**Finding the biaxial strain in the (001) plane at which Ba3ZrTi2O9 (Cmmm) reaches a target mean nearest-neighbour distance**

The question addressed here is which biaxial strain in the (001) plane brings the mean nearest-neighbour distance of Ba3ZrTi2O9 (Cmmm) to 2.131 Å, to within 0.002 Å, and it is answered by a series of rigid-ion Morse calculations with LAMMPS. The setup permits computations at -2.4, -1.6, -0.8 and 0 %, and no further settings are included in the series.

A first calculation at 0 % gives a value of 2.162 Å. As the current result is too high and stretching a crystal usually moves its atoms apart, the search continues on the side this indicates, with −1.6 %. That run gives 2.142 Å. The linear estimate from the last two runs places the target at roughly −2.48 %, so the next run is made at −2.4 %, the nearest setting available. It gives 2.130 Å. The result therefore agrees with the target of 2.131 Å within the tolerance, and no further runs are needed.